Among 9 crystals of space group P6/mmm that contain silicon, we looked for one with an elastic constant C44 of 42 GPa, within 3 GPa. The elastic constant C44 was calculated with PET-OMat-S in UPET, candidate by candidate. The volume per atom of every candidate was already known from earlier calculations. Here they are.

```
candidate  volume per atom (Å³)
ZrFe6Si6                 12.342
PrNi2Si3                 14.883
YSi2                     19.138
TiFe6Si6                 12.045
ThRu3Si2                 16.567
LaPd2Si3                 17.535
LaNi2Si3                 15.147
HfFe6Si6                 12.271
LaOs3Si2                 17.088
```

The choice followed earlier results for crystals of space group P6/mmm that contain silicon. In these, the elastic constant C44 was mostly lower where the volume per atom was larger. We started with PrNi2Si3. It gave 60 GPa. The result was above the target. We chose ThRu3Si2, whose volume per atom was larger at 16.567 Å³. It gave 102 GPa. The value for ThRu3Si2 went the wrong way. Volume per atom did not explain everything. We kept searching. Since the value is above the target, a crystal with a larger volume per atom is chosen next. This is YSi2 (19.138 Å³), which gives 41 GPa. This was the one. It met the target of 42 GPa, and the search ended after three runs.